For SiC (P6_3mc), the strain along [11-20] under uniaxial stress is sought at which the transverse strain amounts to -0.301 %, with a tolerance of 0.030 %. Calculations with PBEsol in CP2K serve to find it. The settings open to calculation are restricted to -2, -1, +1 and +2 %.

The first run, at -1 %, gives 0.142 %.

The value obtained so far is too high. Since a crystal that is stretched in one direction usually shrinks across it, the next run is made at +2 %, which gives -0.292 %. This value lies within the tolerance of the target, so the search is concluded after two runs.